Using LDA in Quantum ESPRESSO 7.5, we determine at which biaxial strain in the (001) plane the minimum direct gap of TiO2 (Pnma) comes to 2.99 eV, within 0.01 eV. The crystal structures were relaxed beforehand with PBEsol, a different method from the one used for the values here. For this question, results exist at -4.5, -3, -1.5 and 0 % only.

The search starts at 0 %, and the value there is 3.26 eV. The search began at one boundary of the settings, where the value proved too high. Moving to the only side left, it tries -1.5 % and finds 3.16 eV. A linear estimate from the last two results puts the target near -4.1 %. We run the closest available setting, -4.5 %, and obtain 2.99 eV. This is within the tolerance, so the search ends here.